Finding the strain along [110] under uniaxial stress at which PdRh (P4/mmm) reaches the wanted volume per atom

The task is to find the strain along [110] under uniaxial stress giving PdRh (P4/mmm) a volume per atom of 14.080 Å³, to within 0.005 Å³. Runs are done with SCAN in VASP. Calculations can be run at -3.6, -2.4, -1.2 and 0 % and at no other settings.

At −3.6 %, the first run gives 14.016 Å³. The value so far is too low. Since stretching a crystal usually gives it more volume, the next run used −2.4 %, which gave 14.045 Å³. A linear estimate from the last two runs puts the target near −1.0 %. We run at −1.2 %, the closest available setting, and get 14.080 Å³. That lies within tolerance of the target of 14.080 Å³. The search ends after three runs.